## Finding the biaxial strain in the (11-20) plane at which GaAlP2 (R3m) reaches a target mean nearest-neighbour distance

I looked for the biaxial strain in the (11-20) plane that brings the mean nearest-neighbour distance of GaAlP2 (R3m) to 2.349 Å, within 0.002 Å, using LDA in SIESTA and trying one setting after another. Runs are possible only at -2.25, -1.5, -0.75 and 0 %, so that is the set of settings to choose from.

The first setting was 0 %, with a result of 2.354 Å. Since the value was too high and stretching a crystal usually moves its atoms apart, the sensible next step was −1.5 %. It gave 2.332 Å.

With the target somewhere between the results at −1.5 % and 0 %, I chose −0.75 %, between the two, and obtained 2.343 Å. The search ended without a match. The target of 2.349 Å lies between the results for the neighbouring settings −0.75 % and 0 %, but neither comes within the tolerance. 0 % is the closer one, giving 2.354 Å. Interpolating linearly between the two, the target would be reached at about −0.34 %.

For reference, the table below lists every run from above in the order it was done.

```
strain (%),mean nearest-neighbour distance (Å)
0,2.354
-1.5,2.332
-0.75,2.343
```